### Finding the share of Ru replaced by Rh that gives Ru (fcc) a target volume per atom

For Ru (fcc), we seek the share of Ru replaced by Rh at which the volume per atom equals 13.72 Å³ within 0.01 Å³, using r2SCAN calculations in the unnamed code. For reference, the available settings are 0, 25, 50, 75 and 100 %, and no others.

Starting at 75 %, the calculation gives 13.66 Å³. With the value too low and only one point so far, we add a run at 25 %, which gives 13.57 Å³.

The last step went the wrong way, so the next run is at 100 %, on the other side. It gives 13.71 Å³. That is close enough to the target of 13.72 Å³, and the search stops here.